The task is to find the share of Nb replaced by Ta at which Nb4AsP3 (Cm) has a mean nearest-neighbour distance of 2.5421 Å, give or take 0.0005 Å. We use r2SCAN in VASP and try one setting after another. Only 0, 25, 50, 75 and 100 % are available as settings for the runs, and any answer must be chosen from among them.

Our first calculation, at 25 %, yields 2.5449 Å.

This is too high, but from a single run we cannot yet tell which way to go, so we make a second run at 0 %. It gives 2.5478 Å.

If we draw a straight line through the two most recent results, it meets the target near 49 %. We therefore run at 50 %, the closest available setting, and get 2.5419 Å.

This is close enough to 2.5421 Å to count as a match, so no further runs are needed. In total we made three runs.